# Selecting crystals that contain selenium by their volume per atom

Among 16 crystals that contain selenium, we searched for one with a volume per atom of 26.234 Å³ to within 0.400 Å³. Each candidate was calculated in turn with PBE+D4 as implemented in CP2K 2026.2. For all candidates, the mean atomic mass is known in advance, as listed below.

| candidate | structure | mean atomic mass (u) |
|---|---|---|
| As2Te2Se | C2/m | 97 |
| CdSe | zinc blende | 96 |
| GaSbTeSe2 | R3m | 95 |
| Zn2Cd4Te4SeS | C2 | 100 |
| Cd3HgSe4 | Pm | 107 |
| GaInSeS | P3m1 | 74 |
| Zn4Se3O | P-43m | 64 |
| AlAgSe2 | I-42d | 73 |
| Li3PSe4 | I-42m | 46 |
| AuSe | NiAs type | 138 |
| AgSe | zinc blende | 93 |
| Zn4Te2SeS | P-42m | 78 |
| Li3PSeS3 | Cm | 28 |
| Li4Se6CO | P31m | 44 |
| Li3PSe2S2 | Fmm2 | 34 |
| Bi2TeSe2 | C2/m | 141 |

The search is guided by a trend seen in earlier results for crystals that contain selenium. In these, a higher mean atomic mass is mostly accompanied by a larger volume per atom.

1. We started with AlAgSe2, which gave 24.356 Å³.
2. The value was too low. The next candidate, GaSbTeSe2, has a higher mean atomic mass of 95 u, and it gave 25.316 Å³.
3. A straight line through the last two results puts the target at a mean atomic mass of about 116 u. Of the remaining candidates, Cd3HgSe4 comes nearest, at 107 u, and it gave 29.244 Å³.
4. The last two results define a straight line that reaches the target at a mean atomic mass of about 98 u. The nearest remaining candidate, As2Te2Se with 97 u, gave 26.045 Å³.

It is therefore the crystal that was looked for. The search required four runs.